At which biaxial strain in the (100) plane does the density of In8TeSe6S (Cm) come to 5.36 g/cm³, within 0.01 g/cm³? We answer this with calculations using PET-MAD-S 1.6+D3(BJ) in UPET 0.3.1. Only the settings -1.6, -0.8, 0, +0.8 and +1.6 % were available for the calculations.

Our first run is at 0 %, and it comes out at 5.44 g/cm³. The value so far is too high. Since stretching a crystal usually lowers its density, the next setting should lie on the side that corrects this, so we try +0.8 %, which gives 5.38 g/cm³. The direction was right, the step too small. At +1.6 %, further on, the result is 5.33 g/cm³. The results for +0.8 % and +1.6 %, two neighbouring settings, bracket the target of 5.36 g/cm³, but each lies outside the tolerance. The nearest is the one for +0.8 %, which gives 5.38 g/cm³. A straight line between the two results crosses the target at about +1.12 %.